Among 9 crystals of space group R-3, the one with a volume per atom of 9.9 Å³ is to be found, to within 0.3 Å³. The candidates are calculated one at a time in the unnamed plane-wave code with r2SCAN.

The following table lists the mean atomic mass of each candidate, which is already known.

```
candidate  mean atomic mass (u)
InMo6S8                    63.1
Y2ZnNiO6                   39.8
CuGeO3                     36.8
La2ScAlO6                  44.6
Ga3InO6                    42.0
ZnGeSe3                    75.0
La2CdSiO6                  51.4
V6Mo                       57.4
ScAlO3                     24.0
```

Earlier results for crystals of space group R-3 show that those with a higher mean atomic mass mostly have a larger volume per atom. This is used to guide the choice of the next candidate.

1. To begin with, the volume per atom of V6Mo is calculated. It is 13.6 Å³.
2. The result lies above the target. For this reason La2ScAlO6 is taken next, as its mean atomic mass is lower (44.6 u). A value of 12.1 Å³ is obtained.
3. If a straight line is drawn through the last two results, the target is expected at a mean atomic mass of about 25.8 u. The closest candidate left is ScAlO3 (24.0 u), for which 10.0 Å³ is obtained.

The target, 9.9 Å³, is met within the tolerance, so the search ends with this crystal after three runs.